## Searching crystals that contain nitrogen for a crystal of given band gap

Among 10 crystals that contain nitrogen, find one with a band gap of 2.40 eV (tolerance 0.20 eV). Calculations: GLLB-SC in GPAW 26.7.0, one candidate per run. The structures were relaxed with PBE beforehand.

The table gives the mean atomic mass, known beforehand for all candidates.

```
candidate  structure  mean atomic mass (u)
Al7GaN8           Pm                    23
Ga3InN4         Amm2                    48
Al2GaPN2        P2_1                    30
ScGa2BN4          Pm                    31
Si5GeN8           Pm                    23
Zr3Si3N8          C2                    34
Sc4Ga3BN8         Pm                    32
AlIn2N3        I-4m2                    50
YScGaN3         P3m1                    41
Si2N2O        Cmc2_1                    20
```

For crystals that contain nitrogen, previous calculations show mean atomic mass and band gap mostly moving in opposite directions: a higher mean atomic mass, a smaller band gap. The choice follows from that.

The first candidate is Zr3Si3N8, with a band gap of 3.40 eV. Too high. A higher mean atomic mass should help, so YScGaN3 (41 u) comes next and yields 2.39 eV. So this one matches 2.40 eV, and the search ends here.